The aim was a volume per atom of 13.723 Å³ for ZnCuSn2O4 (P4mm), to within 0.030 Å³, by adjusting the pressure. The calculations used r2SCAN+D3(BJ) in VASP. Runs are possible at 0, 0.5, 1, 1.5 and 2 GPa and at no other settings.

At 0 GPa, the calculation gives 14.158 Å³. Because pressure lowers the volume per atom, and the current value is too high, the appropriate next step is 0.5 GPa. The run there gives 13.984 Å³. Since the previous step helped but did not suffice, 1 GPa was tried next and gave 13.834 Å³. Drawing a straight line through the two most recent points puts the target near 1.37 GPa, so the next run is at 1.5 GPa, the closest setting available, and it yields 13.716 Å³. With the result inside the tolerance, the search stops at this point.